TiBe (CsCl type): share of Be replaced by Ga required for a specified lattice parameter a

This search looks for the share of Be replaced by Ga that brings the lattice parameter a of TiBe (CsCl type) to 4.22 Å, to within 0.02 Å, using PBEsol calculations in GPAW 26.7.0. The workflow accepts 0, 33.3, 66.7 and 100 % as settings and no others.

A first calculation at 100 % gives 4.43 Å. With the first run at an end of the range and its value too high, only one direction is left to explore. The workflow continues with 33.3 %: 4.23 Å. The search ends at 33.3 %, where the result of 4.23 Å is within the tolerance.